Sought: the strain along [11-20] under uniaxial stress that gives NbMoS4 (P-6m2) a density of 4.921 g/cm³, within 0.005 g/cm³. All runs were made with PBE+D3(BJ) in GPAW 26.7.0. No settings other than -1.5, -0.75, 0, +0.75 and +1.5 % were considered in the calculations.

The value obtained in the first run, at 0 %, is 4.897 g/cm³. The next run used -1.5 %, which gave 4.944 g/cm³. This setting was chosen on the side indicated by physics, since stretching a crystal usually lowers its density and the preceding value was too low.

A linear estimate through the last two results gives about -0.77 %. The closest available setting, -0.75 %, is used next and yields 4.920 g/cm³. The target 4.921 g/cm³ is thereby reached within the tolerance, and no further runs were made.

The following table lists every run described above, in the order of execution.

```
strain (%),density (g/cm³)
0,4.897
-1.5,4.944
-0.75,4.920
```